The question is which strain along the line at right angles to a shortest lattice vector under uniaxial stress gives WMoSe4 (single layer) a minimum direct gap of 2.155 eV, within 0.005 eV. Runs at several settings with GLLB-SC in GPAW answer it. Before these calculations, all structures were relaxed with PBEsol. For reference, the available settings are -0.75, 0, +0.75 and +1.5 %, and no others.

The first run, at +1.5 %, gives 2.079 eV. Since the first run already used the outermost setting and fell short, only one side of the range is left to try. With +0.75 %, the value comes out at 2.119 eV. A linear estimate from the last two runs puts the target near +0.08 %. The closest setting that can be used is 0 %, and it gives 2.152 eV. That is close enough to the target of 2.155 eV, and the search stops here.